The question was at which biaxial strain in the (001) plane the minimum direct gap of Ba2SnO4 (I4/mmm) reached 5.174 eV, within 0.010 eV. We answered it with PBE0@PBE calculations in GPAW. Before these calculations, the structures were relaxed with PBE. Runs were possible only at -3.6, -2.4, -1.2 and 0 %.

A first run at −3.6 % came out at 5.337 eV.
The first run sat at the edge of the available settings, and its value came out too high. That left one side to search. −2.4 % came next and gave 5.260 eV.
A straight line through the last two runs reached the target at about −1.1 %. The nearest available setting was −1.2 %. It gave 5.180 eV.
The result was close enough to the target of 5.174 eV. The search ended after three runs.

The runs were as follows, in order.

\begin{tabular}{lr}
\hline
strain (\%) & minimum direct gap (eV) \\
\hline
-3.6 & 5.337 \\
-2.4 & 5.260 \\
-1.2 & 5.180 \\
\hline
\end{tabular}